The aim is to find the pressure giving Cs2InAgBr6 (Fm-3m) a lattice parameter a of 10.8682 Å, accurate to 0.0300 Å. Each run is a PET-MAD-S 1.6 calculation in UPET. We can run calculations at 0, 1.5, 3, 4.5 and 6 GPa and at no other settings.

Starting at 0 GPa, the result is 11.0515 Å. The current value is too high. It is known that pressure usually shortens the lattice parameters, so 3 GPa is the sensible next step. The run at 3 GPa gives 10.7238 Å. The linear estimate based on the last two results is about 1.7 GPa, so the next run is at 1.5 GPa, the nearest available setting. It gives 10.8672 Å. That is within the tolerance, and the search is complete.